### Locating a specified linear thermal expansion coefficient at 300 K among crystals of two elements

The search covers 10 crystals of two elements. Target: a linear thermal expansion coefficient at 300 K of 8.4 ×10⁻⁶/K, tolerance 0.6 ×10⁻⁶/K. Each candidate is calculated separately with PBEsol in Quantum ESPRESSO 7.5. Known Debye temperatures of the candidates, from earlier calculations, are as follows.

```
candidate   structure  elastic Debye temperature (K)
AgCl        rock salt                            143
InPd        CsCl type                            232
HfC         rock salt                            546
AlNi        CsCl type                            526
SrCa3      Cu3Au type                            183
PtW              Pmma                            378
CuS2             Pnnm                            383
Zr3Sn           Pm-3n                            289
CuRu2       CdI2 type                            460
Al3Ag      Cu3Au type                            290
```

The choice of candidate follows a trend seen in earlier results for crystals of two elements. There, a higher Debye temperature mostly comes with a smaller linear thermal expansion coefficient at 300 K.

First run: CuS2, giving 13.2 ×10⁻⁶/K. The result is above the target, so the next candidate has a higher Debye temperature: CuRu2, at 460 K. It gives 8.3 ×10⁻⁶/K. This crystal satisfies the requirement, so no further candidates are checked. Total: two runs.